**Searching crystals of space group R3m that contain carbon for a target formation energy**

We search 11 crystals of space group R3m that contain carbon for a formation energy of 0.39 eV/atom within 0.06 eV/atom, calculating each candidate separately with PBE in VASP 6.6.1. Each candidate already has a mean nearest-neighbour distance from earlier calculations. The table collects these values.

\begin{tabular}{lr}
\hline
candidate & mean nearest-neighbour distance (Å) \\
\hline
TaGaC2 & 2.03 \\
TaSi7C8 & 1.91 \\
VInC2 & 1.96 \\
SrHfCO & 2.36 \\
NbVBC & 2.16 \\
VWPC & 2.19 \\
Si6Ge3PbC4 & 2.10 \\
TiNbSiC & 2.29 \\
ZrHf4C4N & 2.30 \\
WMoC & 2.12 \\
Si3Sn2C3 & 2.02 \\
\hline
\end{tabular}

This trend holds for crystals of space group R3m that contain carbon in earlier results: as the mean nearest-neighbour distance gets larger, the formation energy mostly gets lower. It guides which candidate comes next. First, we calculate SrHfCO and obtain −1.46 eV/atom. Too low, so we choose VInC2, whose mean nearest-neighbour distance is smaller at 1.96 Å. Its result is 0.61 eV/atom. A linear estimate through the last two results gives a mean nearest-neighbour distance of about 2.00 Å for the target. Si3Sn2C3, at 2.02 Å, comes closest among those left and yields 0.39 eV/atom. This crystal meets the target, and the search ends.